Finding a crystal with a chosen band gap among crystals that contain silicon

Which of 9 crystals that contain silicon has a band gap of 5.5 eV, to within 0.1 eV? We calculate the band gap for one candidate at a time, using PBEsol in Quantum ESPRESSO.

Earlier calculations give the volume per atom of each candidate, as listed in the table below.

```
candidate,volume per atom (Å³)
ZrNbSi (P3m1),18.84
Si3GeO8 (R-3),7.64
Si2Sn3Pb3 (Pmm2),32.80
MgZnSiO4 (I2_12_12_1),11.30
Si7Ge (R3m),20.33
Ru3SiGe4 (P3m1),17.46
Si2Ge2C (R3m),16.91
HfSiO4 (I4_1/amd),10.76
ZrHfSi2O8 (C222),11.25
```

For crystals that contain silicon, earlier results indicate that volume per atom and band gap mostly run against each other. A larger volume per atom tends to mean a smaller value of band gap, and we let this steer the search.

1. We start with ZrNbSi, for which the calculation gives 0.0 eV.
2. The value lies below the target, so the next candidate should have a smaller volume per atom. We take HfSiO4, with 10.76 Å³, and obtain 5.5 eV.

We have therefore found the crystal we were looking for, after two runs in total.